### Adjusting the biaxial strain in the (010) plane to obtain the required Fermi velocity in WMoN2 (Pmm2)

Using CP2K with PBE, a series of runs is made to locate the biaxial strain in the (010) plane at which the Fermi velocity of WMoN2 (Pmm2) matches 5.57 ×10⁵ m/s to within 0.02 ×10⁵ m/s. The available runs are restricted to -2, -1, 0, +1 and +2 %.

A first calculation at 0 % returns 5.38 ×10⁵ m/s.

The value is too low. With only one point there is no indication of direction, so a second run follows at -1 %, giving 5.46 ×10⁵ m/s.

Fitting a straight line to the last two results puts the target at roughly -2.4 %. The closest setting that can be used is -2 %, and it gives 5.56 ×10⁵ m/s.

The result is within tolerance, which concludes the search.